Finding a crystal with a target ionisation energy among films that contain selenium

Among 17 films that contain selenium, we look for an ionisation energy of 4.8 eV, within 0.1 eV, by computing one candidate at a time with PBEsol in VASP 6.6.1.

We list the mean nearest-neighbour distance of all candidates, taken from earlier calculations, in the table below.

| candidate | crystal structure | film | mean nearest-neighbour distance (Å) |
|---|---|---|---|
| Zn5Se2S3(11-20) | R3m | 3.9 Å | 2.277 |
| Zn3Se2S(100) | Cmc2_1 | 5.9 Å | 2.346 |
| Sc2SeC(11-20) | R3m | 5.6 Å | 2.205 |
| MgZn3CdSe5(100) | Imm2 | 8.2 Å | 2.439 |
| Mg4TeSe3(010) | Cm | 6.5 Å | 2.548 |
| Cd2HgTe2Se(11-20) | P3m1 | 4.5 Å | 2.661 |
| Cd5Te4Se(11-20) | R3m | 6.8 Å | 2.719 |
| Zn4CdSe5(100) | I-4m2 | 6.1 Å | 2.427 |
| Pb5Te4Se(11-20) | R-3m | 9.0 Å | 2.988 |
| ZnSe(110) | zinc blende | 8.1 Å | 2.394 |
| Pb5TeSe4(11-20) | R-3m | 8.7 Å | 2.876 |
| InSe(001) | Pnnm | 4.1 Å | 2.654 |
| Ag2Se(100) | Cmcm | 6.9 Å | 2.538 |
| Cd3Se2S(010) | Cmc2_1 | 3.7 Å | 2.495 |
| ZnCdSe2(11-20) | R3m | 8.3 Å | 2.455 |
| Zn2TeSe(100) | Pmn2_1 | 4.1 Å | 2.419 |
| CdHg2Se3(11-20) | P3m1 | 4.3 Å | 2.572 |

The choice of candidates follows a trend seen in earlier results for films that contain selenium. In these, a larger mean nearest-neighbour distance usually comes with a lower ionisation energy.

We start with Zn4CdSe5(100) and obtain an ionisation energy of 5.5 eV. The value exceeds the target. We therefore choose Cd2HgTe2Se(11-20), whose mean nearest-neighbour distance is larger at 2.661 Å, and obtain 5.3 eV. Since the result is too high, the next candidate has a larger mean nearest-neighbour distance. Pb5TeSe4(11-20) (2.876 Å) gives 4.8 eV. This crystal is therefore the one we look for, and the search ends.